# The biaxial strain in the (0001) plane at which Cs2ZrI3Br3 (R3m) reaches the effective hole mass I was after

At which biaxial strain in the (0001) plane does the effective hole mass of Cs2ZrI3Br3 (R3m) come to 0.912 mₑ, within 0.008 mₑ? I tried to answer this with r2SCAN calculations in VASP. The settings available to me were limited to 0, +1, +2 and +3 %.

The first calculation, at 0 %, comes out at 0.820 mₑ.

Because I had started at an extreme setting and fallen short, there was only one direction left to go. I moved to +2 % and obtained 0.908 mₑ. This is within the tolerance, so the search is over.